**Tuning the density of Li2CdSnS4 (Pmn2_1) by biaxial strain in the (001) plane**

This section determines the biaxial strain in the (001) plane for which the density of Li2CdSnS4 (Pmn2_1) is 3.320 g/cm³ within 0.007 g/cm³. All runs use PBEsol in the unnamed plane-wave code. Runs are available at 0, +1.2, +2.4 and +3.6 % and at no intermediate or further settings.

The first run, at 0 %, gives 3.467 g/cm³.

Because stretching a crystal usually lowers its density, a value that is too high indicates which side to search. The next setting was +2.4 %, and the result was 3.367 g/cm³.

Drawing a straight line through the last two points puts the target near +3.5 %. The run at +3.6 %, the nearest available setting, gives 3.320 g/cm³.

This meets the target within the tolerance. The search stops here, with three runs made in total.

The table below records each of the runs described above in the sequence in which they were carried out.

```
strain (%)  density (g/cm³)
0                     3.467
2.4                   3.367
3.6                   3.320
```